The question is which of 11 crystals of three elements has a density of 3.134 g/cm³, within 0.300 g/cm³. We calculate the density one candidate at a time, with vdW-DF-C09 in SIESTA 5.4.2.

The mean atomic mass is already known for each candidate, as listed below.

| candidate | mean atomic mass (u) |
|---|---|
| Zr3HfN4 (Cmmm) | 64 |
| WAsI (Pm) | 129 |
| ZrHfSe4 (P2/m) | 98 |
| Nb2AsP (Imm2) | 73 |
| ZrHfO4 (P-4m2) | 56 |
| LiMg2Ga (Heusler) | 31 |
| HfTiN2 (Pmmn) | 64 |
| Cs2HgTe (Heusler) | 149 |
| AlBP2 (P-6m2) | 25 |
| Ge2SnO6 (C2/c) | 40 |
| Ga5SbAs4 (R3m) | 77 |

Earlier results for crystals of three elements show that those with a higher mean atomic mass mostly have a higher density, and this guides the choice. We start with Nb2AsP, which gives 7.292 g/cm³. That is too high, so we turn to a crystal with a lower mean atomic mass: AlBP2, whose mean atomic mass is 25 u. It gives 2.080 g/cm³. From a linear estimate based on the last two results, the target lies at a mean atomic mass of about 35 u. The nearest remaining candidate, LiMg2Ga with 31 u, gives 2.826 g/cm³. We are below the target, so we move to a higher mean atomic mass and take Ge2SnO6 (40 u). The result is 5.077 g/cm³. The search closes here without finding the crystal. From what we have computed, and from the rule that steered us, its mean atomic mass ought to lie between 31 u and 40 u. There is, however, no remaining candidate in that range. Of everything tried, LiMg2Ga came closest, with 2.826 g/cm³.